Screening crystals that contain ruthenium for a specified density of states near the Fermi level

Problem: 13 crystals that contain ruthenium are candidates for a density of states near the Fermi level of 0.936 states/eV per atom, within 0.030 states/eV per atom. We calculate them one by one with r2SCAN in VASP. The structures had been relaxed beforehand with a different method, PBEsol. For each candidate, the mean atomic mass is given:

| candidate | structure | mean atomic mass (u) |
|---|---|---|
| Ti2RhRu | P4/mmm | 75 |
| NiCuIrRu | F-43m | 104 |
| Al3NiRhRu | P4mm | 57 |
| LiRu3Si2 | P6/mmm | 61 |
| Co2RuSi3 | P4/mmm | 51 |
| Fe6Ru | C2/m | 62 |
| YRu3Sn2 | P6/mmm | 105 |
| InRuF4 | P-43m | 49 |
| PtRuW6 | P4/mmm | 175 |
| TaCoNiRu | F-43m | 100 |
| IrRu3Ge4 | R3 | 98 |
| KLaZrRuO6 | F-43m | 47 |
| TaCoIrRu | Pmmm | 133 |

Earlier results for crystals that contain ruthenium show that a higher mean atomic mass mostly goes with a higher density of states near the Fermi level. This guides the choice.

First, LiRu3Si2. Its density of states near the Fermi level comes out as 0.698 states/eV per atom. This is too low, so a crystal with a higher mean atomic mass comes next: TaCoNiRu, with a mean atomic mass of 100 u. It gives 0.941 states/eV per atom. This is the one looked for. It agrees with 0.936 states/eV per atom within the tolerance.